A target elastic constant C33 among crystals of four elements

This search runs through 14 crystals of four elements one by one. It stops at an elastic constant C33 of 68 GPa, within 10 GPa. All calculations use PET-OMat-S in UPET.

Each candidate has a mean nearest-neighbour distance from earlier calculations. These are listed below.

| candidate | structure | mean nearest-neighbour distance (Å) |
|---|---|---|
| CdCu2HgS4 | P3m1 | 2.37 |
| CdPbTeSe | P3m1 | 2.86 |
| GaIn4Sb2As3 | R3m | 2.67 |
| TaVMoP3 | P3m1 | 2.45 |
| YMgBiSb | P4/nmm | 3.11 |
| Si3Ge3SnC | R3m | 2.19 |
| ZrHf4NbN6 | P3m1 | 2.25 |
| Y2ZnSnS6 | P-6m2 | 2.50 |
| TaInCoRu | P4mm | 2.68 |
| Mg2BeCd2Te5 | R3m | 2.72 |
| AlInCoCu | P4mm | 2.56 |
| Sc2AlFeO6 | R-3 | 1.97 |
| Y2MnFeO6 | P-6m2 | 2.02 |
| LiGa2CuTe4 | I-42m | 2.63 |

The choice is guided by earlier results for crystals of four elements. There, a larger mean nearest-neighbour distance usually means a lower elastic constant C33.

The search starts with AlInCoCu. The result is 164 GPa. The result exceeds the target. So the search moves to a larger mean nearest-neighbour distance, picking CdPbTeSe (2.86 Å). The result is 37 GPa. Fitting a straight line to the last two points gives a mean nearest-neighbour distance of about 2.79 Å. Mg2BeCd2Te5, at 2.72 Å, is the nearest match left. It yields 72 GPa. This crystal fits the requirement. No further candidates are needed.